Finding a wanted formation energy among crystals that contain lutetium

Find one of 11 crystals that contain lutetium whose formation energy is −1.249 eV/atom, within 0.100 eV/atom. You compute the candidates one after another using LAK in VASP 6.6.1.

You start from the known mean atomic masses of the candidates, listed below.

| candidate | structure | mean atomic mass (u) |
|---|---|---|
| LuScO3 | R3m | 54 |
| LuScIn2N4 | Cm | 63 |
| CsLuS2 | R-3m | 93 |
| LuYAl2O6 | R32 | 41 |
| LuPtSb | half-Heusler | 164 |
| CsLuSeS | P2/m | 105 |
| Lu2NbAlO7 | Cm | 53 |
| LuTaO4 | P-4m2 | 70 |
| La2LuAlO6 | P4/mmm | 58 |
| LuScO3 | P3m1 | 54 |
| LuYH6O6 | P-6 | 26 |

Among crystals that contain lutetium, those with a higher mean atomic mass mostly have a higher formation energy in earlier results, and this guides our choice.

CsLuS2 comes first, with a formation energy of −2.116 eV/atom. To raise the value, you take CsLuSeS, with a higher mean atomic mass (105 u), and obtain −1.987 eV/atom. Too low, so you choose LuPtSb, whose mean atomic mass is higher at 164 u. The calculation gives −1.281 eV/atom. The value is close enough to −1.249 eV/atom, so this crystal is the answer.